At what share of Cl replaced by Br does the band gap of TiCl2F2 (Cmmm) reach 0.70 eV, within 0.03 eV? We answer this with calculations using PBE+D3(BJ) in GPAW 26.7.0. Only the following settings are available for runs: 0, 33.3, 66.7, 83.3 and 100 %.

We begin at 100 % and obtain 0.55 eV. An initial calculation at the limit of the range gave a value below the target. Only settings in one direction are therefore left, and 83.3 % follows with 0.63 eV.

Drawing a straight line through the last two results, we expect the target near 69 %. We run at 66.7 %, the closest setting available, and obtain 0.71 eV. We have reached the target of 0.70 eV within the tolerance, which ends the search.